We look for the biaxial strain in the (001) plane that brings the in-plane stress of In5CuSe8 (P-42m) to 0.55 GPa. A deviation of 0.08 GPa is allowed. The method is PET-OMAD-S, in UPET 0.3.1. Runs are possible only at -2, -1, +1 and +2 %.

The first run is at +1 %. It gives 0.41 GPa. At this point the value is too low. The next setting follows from a known fact: more stretching needs more tensile stress. So we take +2 %. This gives 0.79 GPa. The search ends without a match. 0.55 GPa falls between the results of the neighbouring settings +1 % and +2 %, but neither is within the tolerance. The closest is +1 %, at 0.41 GPa. Interpolating in a straight line gives about +1.4 %.